The task is to find the biaxial strain in the (0001) plane at which MgGeN2 (P3m1) has a mean nearest-neighbour distance of 1.893 Å, within 0.001 Å. The calculations are carried out with MACE-MPA-0 in MACE. The runs are restricted to -2, -1, 0, +1 and +2 %, and no other settings can be used.

The first calculation is made at +2 % and gives 1.910 Å. At this stage the value is too high. We know that stretching a crystal usually moves its atoms apart, so we move to +1 % and obtain 1.903 Å. From a straight line through the two most recent points, the target lies near −0.4 %. At 0 %, the nearest available setting, the result is 1.896 Å. Not far enough yet, so the next run goes further, to −1 %. The result is 1.889 Å. Although 1.893 Å falls between the results for −1 % and 0 %, neither is close enough, and there is no setting between them to try. We therefore report 0 %, at 1.896 Å, as the closest. Interpolating linearly between the two suggests the target would be reached at about −0.4 %.

The table below lists every run described above, in the order in which they were carried out.

| strain (%) | mean nearest-neighbour distance (Å) |
|---|---|
| 2 | 1.910 |
| 1 | 1.903 |
| 0 | 1.896 |
| −1 | 1.889 |